There are 12 crystals that contain hafnium to choose from. We want one whose volume per atom is 25.118 Å³, within 0.500 Å³, and we calculate one candidate at a time with PBE in CP2K. The mean atomic mass is already known for every candidate. It is listed below.

| candidate | structure | mean atomic mass (u) |
|---|---|---|
| Hf5GaSn3 | P6_3/mcm | 146.5 |
| HfTiB2 | Pmc2_1 | 62.0 |
| Mg2HfTiO6 | R3m | 37.1 |
| HfIn3N4 | Pm-3m | 72.4 |
| HfTa2NbGa2Co6 | P3m1 | 93.9 |
| HfSi2GeO8 | Imm2 | 36.3 |
| HfZnSb | half-Heusler | 121.9 |
| Zr3HfSe8 | Pm | 90.3 |
| HfNbSe4 | P-4m2 | 97.9 |
| Hf2N | rutile | 123.7 |
| HfNiSi2Ge2 | C2 | 73.1 |
| HfTiSe4 | I-4m2 | 90.4 |

Earlier results for crystals that contain hafnium show that those with a higher mean atomic mass mostly have a larger volume per atom. We use this to guide the choice. Our first calculation is for HfNiSi2Ge2. The volume per atom is 16.025 Å³. That is too low, so next we pick a crystal with a higher mean atomic mass: HfZnSb, at 121.9 u. It gives 24.850 Å³. This crystal meets the target of 25.118 Å³. The search took two runs.